The aim was to identify the share of Ni replaced by Pt at which ScNi (CsCl type) has a volume per atom of 17.302 Å³, within 0.100 Å³. To this end, PET-OMAD-S calculations were carried out with UPET. Runs can be performed only at the settings 0, 33.3, 66.7 and 100 %, and no intermediate values are accessible.

The search was started at 0 %, where 15.198 Å³ was found. The first run was performed at an end of the range of settings and fell short of the target. The remaining candidates therefore lay on one side only, and the calculation was repeated with 33.3 %, giving 15.981 Å³.

From a straight line through the two most recent points, the target is expected at about 89 %. The run at 100 %, the nearest available setting, yielded 17.300 Å³. The deviation from the target of 17.302 Å³ is smaller than the tolerance, and the search was stopped at this point.